This section looks for the pressure at which BAs (zinc blende) has a density of 5.398 g/cm³. A deviation of 0.030 g/cm³ is allowed. The calculations use PBEsol in Quantum ESPRESSO. Results can be computed for 0, 4, 8, 12 and 16 GPa, but not for any other setting.

The first calculation is at 0 GPa. The result is 5.252 g/cm³. So far the result is too low. Since pressure raises the density, the next setting should be 4 GPa. The run with 4 GPa gives 5.395 g/cm³. At 4 GPa, the value is 5.395 g/cm³. This counts as a match for 5.398 g/cm³. In total, two runs were made.